Which of 11 crystals that contain ruthenium has a density of 7.79 g/cm³, within 0.40 g/cm³? We calculated the density with revTPSS in VASP, one candidate at a time. The mean atomic mass of each candidate is known and given in the table.

```
candidate  structure  mean atomic mass (u)
Ta3Al3Ru2       Pmm2                   103
Al3Ni3Ru2       Pmm2                    57
Co3RuSi8        C2/m                    42
PtRu2W          Amm2                   145
ScRu       CsCl type                    73
NiRu            R-3m                    80
Al2CuRu         P4mm                    55
TiRu       CsCl type                    74
ZrRuAs         P-62m                    89
IrRu          P4/nmm                   147
GaRu       CsCl type                    85
```

We guided the choice by a trend seen in earlier results for crystals that contain ruthenium. Those with a higher mean atomic mass mostly show a higher density.

TiRu was calculated first. It gives 8.64 g/cm³. The value is too high. The next candidate, Al3Ni3Ru2, has a lower mean atomic mass of 57 u and gives 7.78 g/cm³. The result lies within the tolerance. This crystal is the one sought for a target of 7.79 g/cm³, found after two runs.